Calculations with PBE in GPAW 26.7.0 serve to determine the biaxial strain in the (0001) plane at which Ta3AlC2 (P6_3/mmc) reaches a density of states near the Fermi level of 0.267 states/eV per atom, within 0.005 states/eV per atom. Calculations can be carried out only at the following settings: -2, -1, 0, +1 and +2 %.

The search starts at 0 %, which gives 0.203 states/eV per atom. This is too low, and one run does not show which way to go, so a second run is made at +2 %. It gives 0.267 states/eV per atom. This is within the tolerance of the target, and the search ends.